This search seeks the pressure at which the mean nearest-neighbour distance of Mn3Ni7PdPt (Pmmm) equals 2.459 Å within 0.001 Å, computed with SOGGA in VASP 6.6.1. The accessible settings are restricted to 0, 1.5, 3 and 6 GPa.

The run at 1.5 GPa returns 2.476 Å. The value is too high. Since pressure usually brings the atoms closer together, the next setting is 6 GPa, which gives 2.459 Å. With this result within tolerance, the search for 2.459 Å ends.